# Adjusting pressure to set the band gap of TiSnS4 (P3m1)

The aim was a band gap of 0.25 eV for TiSnS4 (P3m1), with a tolerance of 0.01 eV, reached by varying the pressure. All runs were done in VASP at the PBE+rVV10L level. The geometries used here came from an earlier relaxation with PBE+D3(BJ). Runs were available for 0, 0.5, 1, 1.5 and 2 GPa, and only for these.

The first run, at 2 GPa, gave 0.16 eV. The first run used a setting at one end of the range and gave a value that was too low. The search therefore moved to the only side left and tried 1.5 GPa, which gave 0.20 eV.

The straight line through the last two points crossed the target at about 0.88 GPa. At 1 GPa, the nearest setting, the result was 0.25 eV. With this the target of 0.25 eV was met within the tolerance, and the search stopped.